We search 16 crystals that contain cadmium for a minimum direct gap of 0.51 eV, within 0.09 eV, running PBEsol in SIESTA on a single candidate at each step. All calculations use structures relaxed beforehand with r2SCAN.

The mean atomic mass of each candidate is already known and appears in the table below.

```
candidate     structure  mean atomic mass (u)
Mg2Cd3Te5           R3m                102.38
Cs4CdAsP            R3m                107.14
Zn2CdSe3         P6_3mc                 80.01
ZnCd2S3            Imm2                 64.40
In2CdF4          I4/mmm                 59.72
Ga2CdS4          spinel                 54.30
CdSn2O3            C2/m                 66.30
CdCO3              R-3c                 34.48
ZnCd4Se2S3          R3m                 76.91
Cd3TeSe2         Cmc2_1                103.80
Ga2CdSe4            I-4                 81.11
Mg3Cd2O5           R-3m                 37.77
Cd2Ag4GeSnS8         Pm                 69.01
Cd2SeS             P3m1                 83.96
CdAg2SiSe4        I-42m                 84.01
Zn2CdHg2Te5        Imm2                128.23
```

For crystals that contain cadmium, earlier results indicate that the mean atomic mass and the minimum direct gap mostly move in opposite directions. The search therefore picks candidates by their mean atomic mass.

First, we calculate Mg3Cd2O5 and obtain 1.72 eV.

The result lies above the target. We move to a higher mean atomic mass and take Cd2Ag4GeSnS8 (69.01 u), which yields 0.54 eV.

This meets the target of 0.51 eV, and the search stops after two runs.